## Finding the uniaxial strain along z at which Al2O3 (corundum) reaches a set pressure

The task is to find the uniaxial strain along z at which Al2O3 (corundum) has a pressure of -1.8 GPa, within 0.3 GPa. The runs use LDA in the unnamed code. Results can be obtained for +0.75, +1.5, +2.25 and +3 %, and for no other settings.

The first run, at +2.25 %, gives -5.3 GPa. The value so far is too low. Since stretching a crystal lowers the pressure in it, the next setting is +1.5 %, which gives -3.6 GPa. By a linear estimate from the last two runs, the target lies near +0.71 %. The closest setting available, +0.75 %, gives -1.8 GPa. The search therefore ends here, after three runs, with a result close enough to -1.8 GPa.